### Finding the share of Si replaced by C that gives SiO2 (P3_121) a chosen lattice parameter a

This section describes a search for the share of Si replaced by C that brings the lattice parameter a of SiO2 (P3_121) to 4.47 Å, within a tolerance of 0.01 Å. All runs used PBEsol in VASP. Only the settings 0, 33.3, 66.7 and 100 % are accessible in these calculations.

The first run, at 0 %, gives 4.96 Å. Because the first run was made at an extreme setting and its value came out too high, the search can move in one direction only. With 33.3 %, the result is 4.49 Å. Moving in the same direction, but further, to 66.7 %, gives 4.47 Å. The result falls within the tolerance, which completes the search after three runs.

For reference, every run discussed so far is collected in the following table in the order it was made.

\begin{tabular}{lr}
\hline
share replaced (\%) & a (Å) \\
\hline
0 & 4.96 \\
33.3 & 4.49 \\
66.7 & 4.47 \\
\hline
\end{tabular}